Finding a crystal with a wanted effective hole mass among crystals of space group Imm2

We calculate the effective hole mass of 12 crystals of space group Imm2 with LDA in GPAW, one candidate at a time, until one comes within 0.030 mₑ of 0.131 mₑ.

Earlier calculations give the band gap of all candidates, collected in the following table.

\begin{tabular}{lr}
\hline
candidate & band gap (eV) \\
\hline
MgZn2O3 & 1.535 \\
Al2GaAs2P & 1.333 \\
MgZn2S3 & 2.446 \\
Al2InAs2P & 1.403 \\
MgSc2ZnAl2O8 & 3.968 \\
MgZn2Se3 & 1.644 \\
Si3Ge3N8 & 2.119 \\
MgZn2Te3 & 1.581 \\
AlIn2As3 & 0.342 \\
AlIn2Sb3 & 0.303 \\
Al2InSb2As & 0.602 \\
Li2Bi2Se3S & 0.388 \\
\hline
\end{tabular}

The search draws on a trend seen in earlier results for crystals of space group Imm2: a larger band gap mostly comes with a larger effective hole mass. For AlIn2As3, the first candidate, we get 0.069 mₑ. We need to go up, so we try Al2InSb2As, whose band gap of 0.602 eV is larger. The calculation gives 0.125 mₑ. This is the crystal we were looking for, and the search ends here.